Among 10 crystals that contain indium, a crystal with a band gap of 0.55 eV, within 0.04 eV, is sought. Candidates are calculated one after the other with r2SCAN in VASP. All calculations were performed on structures previously relaxed with PBE.

The mean atomic mass of each candidate is already known and is listed below.

```
candidate           mean atomic mass (u)
AlIn3Bi4 (P-43m)                     151
LuInCu2 (Heusler)                    104
ScIn2N3 (Cmc2_1)                      53
AlIn2Sb2As (Imm2)                     96
AlGaIn2As3P (P3m1)                    73
GaIn10Sn (C2)                        111
In3AsP2 (C222_1)                      80
InNi2Bi (Pmn2_1)                     110
GaIn2P3 (Imm2)                        65
LiIn (Fd-3m)                          61
```

For crystals that contain indium, it is known from earlier results that a higher mean atomic mass mostly goes with a smaller band gap. Candidates are chosen with this in mind.

A first calculation was made for AlIn3Bi4, giving 0.00 eV.

The value is too low. The search moves to a lower mean atomic mass. For GaIn10Sn, with 111 u, the result is 0.00 eV.

To bring the result up, a candidate with a lower mean atomic mass is needed. The next calculation is for In3AsP2, with a mean atomic mass of 80 u, and gives 0.53 eV.

This is the crystal that was looked for, and no further candidates are examined. In total, three runs were required.